### Biaxial strain in its plane and the mean nearest-neighbour distance of W4Te3S5 (single layer)

Calculations with PBEsol in VASP show at which biaxial strain in its plane the mean nearest-neighbour distance of W4Te3S5 (single layer) comes to 2.4944 Å, within 0.0009 Å. The available settings are -1.5, -0.75, 0, +0.75 and +1.5 %. No others can be used.

The first run, at 0 %, gives 2.4880 Å. The current result is too low. Because stretching a crystal usually moves its atoms apart, the search turned to +0.75 %, which gave 2.4919 Å. A linear estimate from the last two runs points to about +1.23 %. We run the closest setting, +1.5 %, and get 2.4962 Å. The search ends without a match. The settings +0.75 % and +1.5 % are neighbours, and the target of 2.4944 Å lies between their results. Neither result is within the tolerance. The closest is +1.5 %, with 2.4962 Å. A straight line between the two results reaches the target at about +1.19 %.

The table shows the full set of runs in their original order.

```
strain (%)	mean nearest-neighbour distance (Å)
0	2.4880
0.75	2.4919
1.5	2.4962
```